A crystal with a specified surface energy from among films with (11-20) faces

The aim was to identify, among 15 films with (11-20) faces, a crystal whose surface energy is 1.24 J/m² to within 0.10 J/m², with each candidate calculated in turn by PET-MAD-S 1.6 in UPET. The following table collects the mean nearest-neighbour distances of the candidates, which are known from earlier calculations.

\begin{tabular}{lrrr}
\hline
candidate & crystal structure & film & mean nearest-neighbour distance (Å) \\
\hline
Si3SnC4(11-20) & P3m1 & 6.4 Å & 1.842 \\
PtRh(11-20) & R-3m & 9.7 Å & 2.652 \\
Hf2Ti2CN3(11-20) & R-3m & 7.8 Å & 2.094 \\
AlGaInP3(11-20) & P3m1 & 5.9 Å & 2.367 \\
AgSnSe2(11-20) & R-3m & 4.1 Å & 2.578 \\
TaNbN2(11-20) & P-6m2 & 5.9 Å & 2.097 \\
VN(11-20) & P6\_3/mmc & 4.1 Å & 1.936 \\
CaHgI2F2(11-20) & R-3m & 5.9 Å & 2.416 \\
CaCd2As2(11-20) & P-3m1 & 8.9 Å & 2.727 \\
NbN(11-20) & WC type & 10.4 Å & 2.170 \\
Sn2SeS(11-20) & R-3m & 8.3 Å & 2.670 \\
Cd2SeS(11-20) & R3m & 4.3 Å & 2.492 \\
Sr2N(11-20) & R-3m & 9.5 Å & 2.415 \\
Hf2AsP(11-20) & P6\_3/mmc & 3.7 Å & 2.559 \\
CaLiGaAs2(11-20) & P3m1 & 6.2 Å & 2.538 \\
\hline
\end{tabular}

Since earlier results for films with (11-20) faces show that a larger mean nearest-neighbour distance mostly goes with a lower surface energy, the candidates are chosen with this in mind.

For the first candidate, AgSnSe2(11-20), the calculation gives 0.33 J/m².

As the result is too low, AlGaInP3(11-20) was taken next because of its smaller mean nearest-neighbour distance, 2.367 Å, and it gives 0.87 J/m².

A linear estimate from the last two results places the target near a mean nearest-neighbour distance of 2.222 Å. The closest remaining candidate is NbN(11-20), with 2.170 Å. It gives 3.30 J/m².

The search therefore concludes without finding a suitable crystal. According to the guiding rule and the values obtained so far, the mean nearest-neighbour distance of the wanted crystal should lie between 2.170 Å and 2.367 Å, but every untried candidate lies outside this window. The nearest value, 0.87 J/m², was found for AlGaInP3(11-20).